## The density of states near the Fermi level of NbAs2 (C2/m) as a function of thickness of a film with (100) faces: work so far

For NbAs2 (C2/m), the task is to tune the thickness of a film with (100) faces until the density of states near the Fermi level is 0.465 states/eV per atom, within 0.002 states/eV per atom. Each setting is calculated with LDA in VASP. We can run the calculation at 4, 8.1, 12.1 and 16.2 Å, but not at settings between these values.

A first run at 8.1 Å yields 0.471 states/eV per atom.

The value is above the target. With only one point we cannot yet see the direction, so the next run was at 4 Å, giving 0.727 states/eV per atom.

The value moved the wrong way, so the next setting is 12.1 Å, on the other side, with a result of 0.465 states/eV per atom.

This lies close enough to the target value of 0.465 states/eV per atom, so no further runs are needed.